I searched 10 films with (100) faces for an ionisation energy of 5.438 eV, allowing 0.100 eV. The calculations were made with PBE in CP2K, one candidate after another. Before these calculations, the structures were relaxed with PBEsol. For each candidate, the band gap has been calculated previously and is given in the following table.

| candidate | crystal structure | film | band gap (eV) |
|---|---|---|---|
| BaSrTiO4(100) | I4mm | 3.9 Å | 2.844 |
| AlGa2In2As5(100) | Imm2 | 8.2 Å | 0.961 |
| GaIn2P3(100) | Imm2 | 6.1 Å | 0.575 |
| AlGa4As5(100) | Imm2 | 4.0 Å | 1.624 |
| ZnGeN2(100) | Pna2_1 | 13.6 Å | 1.129 |
| Ga3Sb2As(100) | I-4m2 | 10.6 Å | 0.426 |
| AlBN2(100) | Pmn2_1 | 12.7 Å | 2.886 |
| ZrO2(100) | – | 10 Å, O at the surface | 3.606 |
| YNbO4(100) | P2_1 | 10.2 Å | 2.759 |
| LaTaSi2O8(100) | I-4m2 | 6.9 Å | 3.188 |

The search was guided by a trend seen in earlier results for films with (100) faces, namely that a larger band gap mostly comes with a higher ionisation energy.

For GaIn2P3(100), the first candidate, the result was 5.300 eV. That is too low, so I took a crystal with a larger band gap next: ZnGeN2(100), with a band gap of 1.129 eV. It gave 5.490 eV. That result identifies the crystal I was looking for, and no further candidates were examined.